The aim is to find the strain along [110] under uniaxial stress at which BaTiO3 (P4mm) has a minimum direct gap of 2.166 eV, to within 0.010 eV. The runs use PBE in GPAW 26.7.0. Before the calculations, each structure was relaxed with PBEsol. Only a fixed set of settings can be run here: -2.4, -1.2, 0, +1.2 and +2.4 %.

At -1.2 %, the result is 2.282 eV.

That is too high. One run alone does not tell which way to go, so the next is at 0 %. It gives 2.274 eV.

Closer, but not there yet. We continue to +1.2 % and get 2.165 eV.

Close enough to the target of 2.166 eV. The search ends after three runs.